The aim is to find the pressure at which ReWO6 (P4/mmm) has a volume per atom of 13.145 Å³, within 0.020 Å³. Each run is a PBEsol calculation in VASP 6.6.1. The search is limited to the settings 0, 3, 6 and 9 GPa, since runs are possible there and nowhere else.

The first setting is 6 GPa, and it gives 13.275 Å³.

The current result is too high, and pressure lowers the volume per atom. The search therefore continues with 9 GPa, which gives 13.136 Å³. This is within the tolerance, and the search ends after two runs.